### Determination of the pressure that sets the change in volume per atom of GaInO3 (I4/mcm)

The aim is to find the pressure at which GaInO3 (I4/mcm) has a change in volume per atom of −2.1 %, within 0.2 %. The change in volume per atom is calculated with PBE in Quantum ESPRESSO. Only the settings 3, 6, 9 and 12 GPa are accessible to the calculations.

A first calculation at 6 GPa gives −3.9 %. Too low. A second run at 12 GPa is needed to see which way the value moves. It gives −7.0 %.

A straight line through the last two runs reaches the target at about 2.5 GPa. The nearest available setting is 3 GPa, which gives −2.1 %. With this result inside the tolerance of the target, the search is complete.